For Cs2LiIrC6N6 (Fm-3m), the biaxial strain in the (001) plane is varied until the density equals 3.21 g/cm³ within 0.01 g/cm³. All runs use MACE-MPA-0 in MACE. Runs can be performed at the following settings only: 0, +1.2, +2.4 and +3.6 %.

At 0 %, the first result is 3.26 g/cm³. The value so far is too high. Since stretching a crystal usually lowers its density, +1.2 % was run next. It gave 3.21 g/cm³. At +1.2 %, 3.21 g/cm³ is obtained, which meets the target of 3.21 g/cm³. This took two runs in all.